# Biaxial strain in the (0001) plane needed to reach a target in-plane stress in MgGeN2 (R3m)

The task is to find the biaxial strain in the (0001) plane at which MgGeN2 (R3m) has an in-plane stress of 8.10 GPa, to within 0.80 GPa. The calculations use PET-MAD-S 1.6 in UPET. For this question, results exist at -2.4, -1.2, +1.2 and +2.4 % only.

We begin at −2.4 %, where the calculation gives −8.91 GPa.

The value so far is too low. Since more stretching needs more tensile stress, the next setting to try is −1.2 %, which gives −4.15 GPa.

Drawing a straight line through the last two points gives about +1.9 % for the target. The nearest setting we can use is +2.4 %. It gives 7.56 GPa.

Since this lies within the tolerance, the search is finished.